Question: what share of Ge replaced by Ga gives SiGe3 (Cm) a distance to the site's neighbours of 2.50 Å, within 0.01 Å? The runs below use GFN1-xTB as implemented in tblite. Runs are available at 0, 3.7, 5.56 and 11.11 % and at no other settings.

At 3.7 %, the result is 2.53 Å.

Too high so far. I probe 5.56 % to see which way the value moves, and obtain 2.54 Å.

Since the last step went the wrong way, the next run is at 0 %. The result is 2.50 Å.

This meets the target within the tolerance, which ends the search after three runs.

I summarise all of these runs in the following table, in the order made.

```
share replaced (%)  mean distance to neighbours (Å)
3.7                                            2.53
5.56                                           2.54
0                                              2.50
```